Finding the share of Sb replaced by As that gives AlSb (zinc blende) a target volume per atom

We look for the share of Sb replaced by As at which AlSb (zinc blende) has a volume per atom of 26.101 Å³, within 0.300 Å³, and run PBE calculations in VASP to find it. The data set contains runs at 0, 25, 50, 75 and 100 % only.

The first run, at 100 %, gives 23.542 Å³.

A value that is too low at the outermost setting leaves only one direction open. The search therefore tries 50 % next and obtains 26.772 Å³.

Since the results at 50 % and 100 % bracket the target, we run at 75 %, which lies in between, and obtain 25.136 Å³.

The search ends without a match. The target of 26.101 Å³ lies between the results for the neighbouring settings 50 % and 75 %, yet both miss the tolerance. Of the two, 50 % comes closest with 26.772 Å³. Linear interpolation puts the target at roughly 60 %.